Screening crystals of space group I4/mmm for a target volume per atom

Calculations with SevenNet-l3i5 in SevenNet were made one candidate at a time to find which of 15 crystals of space group I4/mmm had a volume per atom of 22.758 Å³, with a tolerance of 0.500 Å³. The values of the mean atomic mass, known in advance for each candidate, are collected below.

```
candidate      mean atomic mass (u)
Cd4CBr4                       86.81
HfCr2CN2                      53.75
BaMo2As2                      95.81
BaCu2As2                      82.85
CaNi2Ge2                      60.54
TaSi2                         79.04
V2O5                          25.98
ZnGa2Ir2                     117.85
Ca2LiLaTi4O12                 30.47
Ni3Cu                         59.91
K4TaBiSb2O12                  49.09
La2CuO4                       57.91
Ba4ZrHf2SnO12                 65.41
K5Br4Cl                       55.06
Ba4TiNbSn2O12                 55.98
```

Among crystals of space group I4/mmm, a higher mean atomic mass had mostly gone with a larger volume per atom in earlier results. The choice of candidates followed this trend.

Starting with K4TaBiSb2O12, the calculation gave 13.623 Å³.

Too low a value led to BaCu2As2, whose mean atomic mass of 82.85 u was higher. The calculation gave 20.959 Å³.

By a linear estimate through the last two results, the target lay at a mean atomic mass of about 91.13 u. Of those not yet calculated, Cd4CBr4, at 86.81 u, came closest. It gave 22.788 Å³.

This crystal matched the target, and the search was complete after three runs.